## Identifying a crystal with a specified bulk modulus among crystals that contain gallium

This section reports on a search among 13 crystals that contain gallium for one with a bulk modulus of 205.0 GPa, with a tolerance of 6.0 GPa. Each candidate is calculated in turn with r2SCAN in the unnamed plane-wave code. The candidates and their volumes per atom, as known from earlier calculations, are summarised below.

| candidate | structure | volume per atom (Å³) |
|---|---|---|
| GaIn2SbAs2 | P3m1 | 28.70 |
| Ga2HgTe4 | I-42m | 32.41 |
| Ga3AsP2 | Imm2 | 21.04 |
| AlGaAu | R-3m | 18.34 |
| GaRu | CsCl type | 13.48 |
| Al2GaBiAs2 | P3m1 | 25.75 |
| GaAgSe2 | I-42d | 24.87 |
| Ga2Ru | P4/mmm | 16.72 |
| Ga2InSbAs2 | P3m1 | 26.74 |
| Cr4AlGa | P4/nmm | 12.30 |
| AlGa2In3P6 | P31m | 22.99 |
| GaInAs2 | P3m1 | 25.61 |
| Al2GaN3 | Cmc2_1 | 10.73 |

Earlier results for crystals that contain gallium show that those with a larger volume per atom mostly have a lower bulk modulus, and this guides the choice of candidates.

The search started from GaInAs2, for which the calculated bulk modulus is 61.4 GPa.

As the value is too low, the search moved to a smaller volume per atom, taking Al2GaN3 (10.73 Å³). The outcome was 206.5 GPa.

The result matches the target of 205.0 GPa, so this is the crystal that was looked for.